# Films that contain scandium: locating a crystal with a prescribed band gap

We searched 11 films that contain scandium for a crystal whose band gap equals 0.6 eV to within 0.1 eV, calculating one candidate at a time with PBEsol in the unnamed plane-wave code. Previously calculated values of the mean nearest-neighbour distance for the candidates are summarised below.

| candidate | crystal structure | film | mean nearest-neighbour distance (Å) |
|---|---|---|---|
| ScInPdPt(110) | F-43m | 9.2 Å | 2.71 |
| ScVSn2(100) | Pmn2_1 | 6.4 Å | 2.66 |
| Sc4AlGaN6(010) | C2/m | 9.2 Å | 2.05 |
| Sc3In2N5(100) | C2/m | 13.8 Å | 2.17 |
| Sc2O3(11-20) | P-3m1 | 10.1 Å | 2.02 |
| Sc2GeTe3Se(010) | Imm2 | 5.8 Å | 2.69 |
| ScIn3C3(11-20) | P-6m2 | 3.8 Å | 2.18 |
| YSc3InN5(110) | I4mm | 9.2 Å | 2.20 |
| GdScO3(001) | Pnma | 8.2 Å | 2.09 |
| ScAl2InO6(010) | P2_1/c | 7.7 Å | 1.81 |
| YScInN3(110) | I4mm | 4.7 Å | 2.21 |

For films that contain scandium, previous results indicated that a larger mean nearest-neighbour distance was mostly accompanied by a smaller band gap. This trend was used to choose the next candidate.

The first candidate was ScVSn2(100), for which the band gap came out as 0.0 eV.

The next candidate, YScInN3(110), was chosen for its smaller mean nearest-neighbour distance of 2.21 Å, because the previous value was too low. It gave 0.6 eV.

This value agreed with the target of 0.6 eV within the tolerance, and the crystal was taken as the one sought.